Among 10 films that contain gallium, we search for one whose electron affinity is 3.62 eV within 0.03 eV. The candidates are calculated one by one with AM05, using SIESTA. All structures used here were first relaxed with PBEsol.

We start from results that are already available. Earlier calculations give the following values of band gap for the candidates.

```
candidate        crystal structure                    film  band gap (eV)
GaInSbAs(11-20)               P3m1                   6.4 Å           0.42
Ga2O3(0001)                   R-3c                   4.5 Å           2.50
GaInSb2(11-20)                P3m1                   6.7 Å           0.56
Al2GaP2N(100)                 Imm2                   3.6 Å           1.28
GaCuTeS(11-20)                 R3m                   6.0 Å           0.32
Ga3In2As5(100)                  C2                  18.5 Å           0.96
AlGaInSb3(100)                Imm2                   8.9 Å           0.74
Ga3AlN4(11-20)                P3m1                   4.7 Å           1.54
AlGaIn3P5(010)                  Cm                   6.0 Å           0.56
Ga3P2N(10-10)                    –  10 Å, N at the surface           0.87
```

In films that contain gallium, as earlier results show, the electron affinity mostly decreases as the band gap becomes larger. This served as our guide in the search.

1. The search begins with Ga3P2N(10-10). Its electron affinity is 4.05 eV.
2. The result is above the target. We therefore pick Ga3AlN4(11-20), whose band gap is larger at 1.54 eV, and obtain 3.87 eV.
3. A straight-line estimate through the latest two results gives a band gap of about 2.47 eV. Of the candidates not yet calculated, Ga2O3(0001) lies nearest, at 2.50 eV, and yields 3.63 eV.

Since this crystal meets the target, we stop here.